Calculations with SevenNet-l3i5 in SevenNet were used to find at which strain along [010] under uniaxial stress the transverse strain of Al2GaInN4 (Cm) came to -0.3 %, within 0.1 %. Runs were possible only at -2.4, -1.2, +1.2 and +2.4 %.

The first run, at -1.2 %, gave 0.3 %. The last value was too high. The next setting, +2.4 %, was taken from the side indicated by the fact that a crystal that is stretched in one direction usually shrinks across it, and the run gave -0.7 %. A straight line through the last two runs reached the target at about +1.0 %. The nearest available setting was +1.2 %, which gave -0.3 %. This met the target within the tolerance. In all, three runs were made.